The aim is to find the pressure at which HfTi2NbN4 (P2/m) has a change in volume per atom of −2.69 % to within 0.20 %. Each run is a MACE-MPA-0 calculation in MACE. Only 4, 8, 12 and 16 GPa can be used as settings for the runs.

At 12 GPa, the first calculation yields −3.98 %.

The value is below the target. To see the direction of change, the next run is at 8 GPa, which gives −2.75 %.

This is within the tolerance, so the search ends after two runs.